## Biaxial strain in the (0001) plane and the minimum direct gap of LuYAl2O6 (P-3m1)

This search looked for the biaxial strain in the (0001) plane that brought the minimum direct gap of LuYAl2O6 (P-3m1) to 4.01 eV, within 0.01 eV, using PBE calculations in Quantum ESPRESSO. The calculations could be set up only at the following settings: -1.6, -0.8, 0, +0.8 and +1.6 %.

A first run was made at +1.6 %, giving 3.86 eV. Starting from an extreme setting gave a value that was too low. With every remaining setting on one side, 0 % was tried next, and the result was 3.96 eV. The straight line through the two latest points met the target at about -0.80 %. At -0.8 %, the nearest available setting, the result was 4.01 eV. This met the target within the tolerance. In all, three runs were made.

The table below gives the full list of runs described above, ordered as they were made.

| strain (%) | minimum direct gap (eV) |
|---|---|
| 1.6 | 3.86 |
| 0 | 3.96 |
| -0.8 | 4.01 |